Calculations with r2SCAN in the unnamed plane-wave code are used to track down the share of Ti replaced by Hf at which the distance to the site's neighbours of Ti2N (rutile) comes to 2.161 Å, allowing a margin of 0.006 Å. Because runs can only be performed at 0, 6.25, 12.5 and 25 %, the question comes down to choosing among these settings.

The first run, at 0 %, gives 2.072 Å. The search began at the edge of the range, where the result turned out too low. That narrowed the options to settings on one side only, and the following run, with 6.25 %, gives 2.158 Å. The result sits close enough to the target to count as a hit, and the search finishes after two runs.